**Finding a target Young's modulus among crystals that contain sulfur**

Among 10 crystals that contain sulfur, a Young's modulus of 53 GPa (tolerance 3 GPa) is sought. Each candidate is calculated in turn with PET-MAD-S 1.6+D3(BJ) using UPET.

Earlier calculations give the volume per atom of each candidate:

```
candidate    structure  volume per atom (Å³)
ZrS3            P2_1/m                 20.83
In4Se3S         Pmn2_1                 28.65
ZnCdHg8S10        C222                 24.90
Li2ScBiS4         C2/m                 19.22
AlInS3             R32                 19.41
Hf2Se3S             Cm                 24.54
ZrPtSe2S2           Pm                 22.17
GeSnTe3S            P1                 32.52
Cd3Hg2Se2S3        R3m                 26.61
ZrHf3Si4S4        I4mm                 16.43
```

Among crystals that contain sulfur, a larger volume per atom mostly goes with a lower Young's modulus, according to earlier results. The search uses this. The search starts with Cd3Hg2Se2S3, which gives 36 GPa. Too low. The next choice is ZnCdHg8S10, whose volume per atom is smaller at 24.90 Å³. It yields 36 GPa. Since the value is below the target, a candidate with a smaller volume per atom follows: Hf2Se3S, at 24.54 Å³. Result: 54 GPa. The target of 53 GPa is met by Hf2Se3S, at 54 GPa, after three runs.